The aim is the biaxial strain in the (0001) plane that brings the density of Fe5NiO8 (R-3m) to 5.099 g/cm³, within 0.004 g/cm³. Calculations with PBE in VASP 6.6.1 answer this. The accessible settings are limited to -0.5, 0, +0.5 and +1 %.

At +1 %, the first run yields 5.085 g/cm³.

Because stretching a crystal usually lowers its density, a value that is too low calls for +0.5 %. This gives 5.101 g/cm³.

This is within tolerance of the target, and the search ends.

By interpolation, the value would be exactly 5.099 g/cm³ at about +0.562 %.